**Search over pressure for a target lattice parameter a of Al2B4PN5 (Cm)**

Target: lattice parameter a of Al2B4PN5 (Cm) equal to 14.4935 Å, within 0.0010 Å. The pressure needed is found from LDA calculations in SIESTA 5.4.2. Runs are possible only at the following settings: 0, 0.5, 1 and 1.5 GPa.

The search begins at 0 GPa, which gives 14.5082 Å. Because pressure usually shortens the lattice parameters, and the value obtained so far is too high, the search was moved to 0.5 GPa. This run gave 14.5011 Å. A straight line through the last two runs reaches the target at about 1.04 GPa. The nearest available setting, 1 GPa, gives 14.4934 Å. This is within the tolerance, and the search ends.